Setting the volume per atom of Ga3Sb2As3N4 (P3m1) through the pressure

The volume per atom of Ga3Sb2As3N4 (P3m1) is to be brought to 17.105 Å³, within 0.050 Å³. The required pressure is found by runs with r2SCAN+rVV10, done in the unnamed plane-wave code. The runs are limited to 0, 1, 2 and 3 GPa.

The starting point is 1 GPa. There, 16.745 Å³ is found.

0 GPa is chosen next. The reason is that the current value is too low and pressure lowers the volume per atom. The run at 0 GPa gives 17.134 Å³. The result is close enough to 17.105 Å³, and the search is complete.